There are 10 crystals of space group I-4 to choose from. We want one whose band gap is 3.2 eV, to within 0.1 eV. The band gap is calculated for each candidate in turn, with VASP 6.6.1 at the mBJ level. We did not relax the structures again here. They had already been relaxed with HSE06. For all candidates, the mean atomic mass is known in advance:

| candidate | mean atomic mass (u) |
|---|---|
| GeCO4 | 25 |
| Al4InSb4P | 74 |
| LiAl2AgSe4 | 61 |
| Ga4SiGeS2 | 55 |
| Ga4InSb4P | 91 |
| Al2CuAuS4 | 55 |
| GeSnS4 | 53 |
| LiAl2AgS4 | 37 |
| CuAgHgSiTe4 | 114 |
| LiAl2AgTe4 | 85 |

We pick candidates using earlier results for crystals of space group I-4. In that group, a higher mean atomic mass mostly means a smaller band gap. We start with LiAl2AgTe4. The result is 2.6 eV. The value falls short. Al4InSb4P has a lower mean atomic mass, namely 74 u. We calculate it and get 1.7 eV. Against expectation, Al4InSb4P lands further from the target. Other factors besides the mean atomic mass play a role. Since the value is too low, we look for a lower mean atomic mass. GeSnS4 has 53 u. It gives 3.2 eV. This is the crystal the search was after. It took three runs to find it.